**Tuning the mean nearest-neighbour distance of RbCl (CsCl type) by share of Rb replaced by Cs**

Using Quantum ESPRESSO with PBEsol, we change the share of Rb replaced by Cs for RbCl (CsCl type) until its mean nearest-neighbour distance lies within 0.008 Å of 3.450 Å. Calculations are limited to the settings 0, 25, 50, 75 and 100 %.

A first calculation at 0 % yields 3.365 Å. The first run used an end setting of the range and its result was too low, so only settings on one side remain. The next is 25 %, which gives 3.412 Å. A straight line through the last two runs reaches the target near 45 %. The nearest available setting is 50 %, which gives 3.452 Å. That meets the target 3.450 Å within the tolerance. Search complete after three runs.